At what strain along [010] under uniaxial stress does Na4AgBr2F3 (Immm) reach a mean nearest-neighbour distance of 2.430 Å, to within 0.001 Å? Calculations with PET-MAD-S 1.6+D3(BJ) in UPET answer this. The set of possible runs is fixed: -2, -1, 0, +1 and +2 %.

The first run, at 0 %, gives 2.433 Å. The value so far is too high. Since stretching a crystal usually moves its atoms apart, the next run moves to -1 %, which gives 2.430 Å. This meets the target of 2.430 Å within the tolerance, so no further runs are needed.